# Finding a crystal with a chosen effective hole mass among crystals of space group Pm

Target: an effective hole mass of 2.968 mₑ, within 0.070 mₑ. Candidates: 10 crystals of space group Pm. I calculate them one by one with r2SCAN, in VASP 6.6.1.

Earlier calculations give the band gap of each candidate:

| candidate | band gap (eV) |
|---|---|
| Al6SbAs2P3 | 0.93 |
| MgCdSn2O4 | 0.83 |
| Sn4Te2SeS | 0.78 |
| Si2SnPbO8 | 1.36 |
| ScAl3N4 | 4.15 |
| Si3Ge3N8 | 3.87 |
| ZrSi2GeO8 | 2.05 |
| Mg3Zn2Cd3S8 | 2.43 |
| ZnCd4HgTe6 | 0.85 |
| WPbO5 | 1.24 |

Among crystals of space group Pm, a larger band gap has mostly gone with a larger effective hole mass in earlier results. This guides my choice. First candidate: MgCdSn2O4. Result: 1.137 mₑ. That is below the target. Next is Si3Ge3N8, with a larger band gap of 3.87 eV. Result: 1.291 mₑ. Below target. The next choice is ScAl3N4, with a larger band gap of 4.15 eV, giving 2.944 mₑ. This is the crystal I was looking for.